At which biaxial strain in the (0001) plane does the density of Al2GaInO6 (R3) reach 5.551 g/cm³, within 0.010 g/cm³? Calculations with PBEsol in VASP 6.6.1 answer this. We can run the calculation at -1.5, -0.75, 0, +0.75 and +1.5 % only.

Start at -1.5 %. The result is 5.769 g/cm³.

At this point the value is too high. The next setting follows from a known fact: stretching a crystal usually lowers its density. So we take -0.75 %. This gives 5.713 g/cm³.

The last two runs give a straight line. It reaches the target at about +1.42 %. We run at +1.5 %, the nearest setting, and get 5.547 g/cm³.

This is within the tolerance. The search ends.

Here are all the runs, in the order in which they were made.

```
strain (%)  density (g/cm³)
-1.5                  5.769
-0.75                 5.713
1.5                   5.547
```